Finding the pressure at which TiCu (P4/nmm) reaches a target lattice parameter c

For TiCu (P4/nmm), the aim is to find the pressure at which the lattice parameter c comes to 5.67 Å, within 0.01 Å, using PBEsol calculations in Quantum ESPRESSO. Only the settings 0, 4, 8 and 16 GPa were available for the runs.

The first run, at 0 GPa, gives 5.83 Å. It is known that pressure usually shortens the lattice parameters. With the present value too high, the next run therefore uses 8 GPa, which yields 5.74 Å. The last two runs, joined by a straight line, place the target at about 14.2 GPa. At 16 GPa, the nearest setting to that, the result is 5.67 Å. This is within the tolerance, so the search ends here.